The question is which biaxial strain in the plane normal to [001] gives ZnSnP2 (chalcopyrite) a pressure of -1.41 GPa, to within 0.02 GPa, and it is answered by PBE calculations in the unnamed code. Calculations are available only at -1.29, -0.23, -0.19, +1.6, +2.22, +2.28 and +4.28 %, so the answer has to be chosen from among these settings.

The search opens with a run at -0.19 %, which gives 0.13 GPa. As the value we have is too high, we use the fact that stretching a crystal lowers the pressure in it to decide where to go next. This points to +2.28 %, for which the calculation gives -1.44 GPa.

A straight line through the last two runs reaches the target at about +2.233 %. The nearest available setting is +2.22 %, which gives -1.40 GPa. Since this lies within the tolerance of the target value, we stop here, having made three runs in total.